It was to be determined at which pressure the maximum zone-centre phonon frequency without LO shift of Na3Y3Se5S (Cm) comes to 244 cm⁻¹ within 1 cm⁻¹. Calculations were performed with the unnamed code at the r2SCAN level. Runs are available at 0, 1, 2 and 4 GPa only.

The search was started at 1 GPa. The result was 248 cm⁻¹. With the value above the target and only one run available, a second point was required. At 2 GPa, 252 cm⁻¹ was obtained. The last two results, joined by a straight line, place the target at about 0.0 GPa. At 0 GPa, the nearest setting available, 244 cm⁻¹ was obtained. This lies within the tolerance, and the search is ended.

The complete sequence of runs is given in the following table.

| pressure (GPa) | max. phonon at Γ, no LO shift (cm⁻¹) |
|---|---|
| 1 | 248 |
| 2 | 252 |
| 0 | 244 |